This section seeks, among 9 crystals of space group P3m1, a crystal whose band gap equals 3.623 eV to within 0.100 eV, with each candidate calculated in turn using G0W0@PBE as implemented in VASP 6.6.1. The geometries were not relaxed anew here, but taken from an earlier relaxation with LDA.

The mean atomic mass of each candidate is already known and is listed in the table below.

```
candidate	mean atomic mass (u)
YAl4GaN6	29
YScGaN3	41
AlGa2N3	35
In3BN4	51
Al2GaAsP2	43
Ga2InN3	49
MgZn2S3	42
MgZn2CdO4	41
ZnCdSeS	72
```

Earlier results for crystals of space group P3m1 show that those with a higher mean atomic mass mostly have a smaller band gap, and this trend guides the choice of candidates. The first candidate is Al2GaAsP2, and its band gap is calculated to be 1.808 eV. With the value too low, the next choice is YAl4GaN6, which has a lower mean atomic mass of 29 u and gives 3.604 eV. This is accordingly the crystal that the search set out to find.